## Tuning the density of In7Cu2Ag2Au (P2) by pressure

To find the pressure giving In7Cu2Ag2Au (P2) a density of 9.55 g/cm³ (tolerance 0.03 g/cm³), a series of PBEsol calculations was run in VASP. Calculations are available only at the following settings: 0, 2, 4 and 6 GPa.

The search starts at 4 GPa, with a result of 9.75 g/cm³. The current result is too high. Since pressure raises the density, the next run uses 2 GPa, on the side this indicates. It gives 9.54 g/cm³.

This is within the tolerance, and the search ends. Interpolated between the calculated settings, the point at which the value equals 9.55 g/cm³ lies at about 2.10 GPa.